### On the biaxial strain in the (100) plane required for a chosen density in TiO2 (Pbcn)

At which biaxial strain in the (100) plane does the density of TiO2 (Pbcn) reach 4.29 g/cm³, within 0.01 g/cm³? Calculations with PET-MAD-S 1.6 in UPET are used to find out. Runs can be performed at -2, -1, 0, +1 and +2 % and at no other settings.

Starting at 0 %, the calculation returns 4.32 g/cm³. The current result is too high, and stretching a crystal usually lowers its density. This points to +2 % as the next setting. The run there gives 4.25 g/cm³. A straight line through the last two runs reaches the target at about +0.9 %. The nearest available setting is +1 %, which gives 4.29 g/cm³. The target was 4.29 g/cm³. This result is within the tolerance, so no further run is needed.